The question here is which of 12 films that contain oxygen has an ionisation energy of 3.176 eV, within 0.100 eV, where the ionisation energy is calculated with HSE06 in VASP one candidate at a time. The crystal structures used here had been relaxed beforehand with r2SCAN.

For each candidate, the band gap is known from earlier work, and the table below summarises it.

| candidate | crystal structure | film | band gap (eV) |
|---|---|---|---|
| ZnCdO2(010) | Cm | 5.1 Å | 2.407 |
| ScOF(010) | P2_1/c | 10.2 Å | 3.512 |
| NaSbO3(11-20) | R-3 | 8.0 Å | 3.629 |
| Na3In2CoO6(010) | C2/m | 4.7 Å | 2.531 |
| HfGeN2O(010) | Cc | 12.3 Å | 2.982 |
| ThSiO4(110) | I4_1/amd | 10.1 Å | 5.812 |
| ScAl2GaO6(10-10) | P-3m1 | 5.4 Å | 3.869 |
| V2O5(010) | Pmmn | 17.5 Å | 2.385 |
| Mg5ZnO6(010) | Cmmm | 6.3 Å | 3.781 |
| HfTiO4(010) | P2_12_12 | 5.1 Å | 4.537 |
| CaWO4(101) | I4_1/a | 4.7 Å | 6.579 |
| K2O(110) | antifluorite | 11.2 Å | 1.992 |

The choice is guided by a pattern seen in earlier results for films that contain oxygen: a larger band gap mostly comes with a higher ionisation energy.

For ZnCdO2(010), the first candidate, the calculation yields 6.680 eV. That is too high, so a crystal with a smaller band gap is next: K2O(110), whose band gap is 1.992 eV. It gives 3.245 eV. This is the crystal we were looking for, so the search ends here, after two runs.